## Adjustment of share of Ge replaced by C to reach the required mean nearest-neighbour distance of Si4Ge3Sn (P3m1)

Calculations with PBE in CP2K were run to find the share of Ge replaced by C that brought the mean nearest-neighbour distance of Si4Ge3Sn (P3m1) to 2.0270 Å within 0.0200 Å. The calculations could be set up at 0, 33.3, 66.7, 83.3 and 100 % and at no other settings.

At 33.3 %, the initial run yielded 2.2239 Å. The first value was above the target. A probe at 66.7 % was made next and yielded 2.1005 Å. The last two runs, joined by a straight line, indicated about 87 %. At 83.3 %, the closest available, the result was 2.0186 Å. The result met the target of 2.0270 Å within the tolerance, so no further runs were made.